Which of 13 films that contain yttrium has an electron affinity of 1.09 eV, within 0.06 eV? We calculate the electron affinity for one candidate at a time with PBE0@PBE in GPAW. These calculations start from structures relaxed with PBEsol. Earlier calculations give the band gap for every candidate. These values are collected in the following table.

| candidate | crystal structure | film | band gap (eV) |
|---|---|---|---|
| YAlN2(11-20) | P3m1 | 8.6 Å | 3.54 |
| YPO4(100) | – | 10 Å, O at the surface | 7.56 |
| YF3(10-10) | P-3m1 | 10.2 Å | 10.00 |
| Y2Si2O7(110) | C2/m | 10.7 Å | 6.71 |
| Y3P3S2O10(100) | – | 10 Å, S at the surface | 4.80 |
| YN(001) | – | 15 Å, Y at the surface | 1.85 |
| LaYO3(010) | P2_1/m | 5.6 Å | 4.60 |
| Y3P3Se2O10(100) | – | 10 Å, Se at the surface | 3.73 |
| RbYCdAs2(010) | Cmc2_1 | 15.0 Å | 1.62 |
| YTaO4(010) | P2/c | 16.3 Å | 6.75 |
| YNbO4(001) | P2/c | 7.9 Å | 6.33 |
| YIn2N3(010) | Immm | 4.8 Å | 2.03 |
| Y2Si3N4O3(100) | P-42_1m | 7.6 Å | 3.38 |

The search is guided by earlier results for films that contain yttrium: where the band gap is larger, the electron affinity is mostly smaller. First we calculate YN(001): the electron affinity is 2.44 eV. The value is too high. YTaO4(010), with a larger band gap of 6.75 eV, comes next and gives 2.48 eV. With YTaO4(010) the result got worse, contrary to the rule of thumb. This shows that the band gap is only a rough guide. We continue. Since the value is above the target, the next choice is YF3(10-10), whose band gap is larger at 10.00 eV. The result is 1.08 eV. With this result the target of 1.09 eV is met, and the search among the crystals is complete.